The biaxial strain in the (110) plane is varied until the calculated strain normal to the plane of CoSi2 (fluorite) comes within 0.100 % of -0.774 %. All runs use LDA in SIESTA. Runs are restricted to the settings -1.6, -0.8, +0.8 and +1.6 %.

The search begins at -0.8 %, where the result is 0.689 %.

At this stage the result was too high. It is known that a crystal that is stretched in a plane usually gets thinner across it. Accordingly, the search moved to +1.6 %, where the calculated value was -1.524 %.

Drawing a straight line through the two latest results gives about +0.79 % for the target. The run is made at +0.8 %, the nearest available setting, and yields -0.707 %.

This result lies within the tolerance, and the search ended.

The following table gives all runs in order of execution.

```
strain (%),normal strain (%)
-0.8,0.689
1.6,-1.524
0.8,-0.707
```